At which share of Sb replaced by As does the Young's modulus of GaSb (zinc blende) reach 97.2 GPa, within 2.0 GPa? PBEsol calculations in VASP 6.6.1 answer this. The accessible settings are limited to 0, 25, 50, 75 and 100 %.

Starting at 0 %, the value is 76.5 GPa. An extreme setting was tried first and returned a value below the target. The search continues on the one side left, with 25 %, which gives 82.0 GPa.

A straight line through the two latest results meets the target near 94 %, so the next run uses 100 % and gives 106.6 GPa. The linear estimate from the last two runs is about 71 %. The closest setting available is 75 %, which gives 97.0 GPa. This is within the tolerance, so the search ends.